This search concerns Si2GeN4 (Pm). We want its transverse strain to come to 0.410 %, within 0.050 %, by choosing the strain along [100] under uniaxial stress. Each setting is calculated with PBEsol in VASP. Settings in between cannot be run. The allowed settings are -1.6, -0.8, +0.8 and +1.6 %.

A first run at -0.8 % gives 0.209 %. The last result was too low. The next step follows from the fact that a crystal that is stretched in one direction usually shrinks across it. We therefore try -1.6 %. The run gives 0.437 %.

This value is close enough to the target. No further runs are needed. To hit exactly 0.410 %, the setting would be about -1.505 %. This follows from interpolation between the runs.